The question here is which biaxial strain in the (11-20) plane brings the mean nearest-neighbour distance of CsLaS2 (R-3m) to 3.0641 Å, with a tolerance of 0.0020 Å. The runs were done with r2SCAN in GPAW. Only the settings -0.8, 0, +0.8 and +1.6 % are available for runs.

The search begins with a run at 0 %, which gives 3.0839 Å. The current result is too high. We know that stretching a crystal usually moves its atoms apart, so we move to -0.8 %, and the value there is 3.0630 Å. This result is close enough to 3.0641 Å, so we stop here.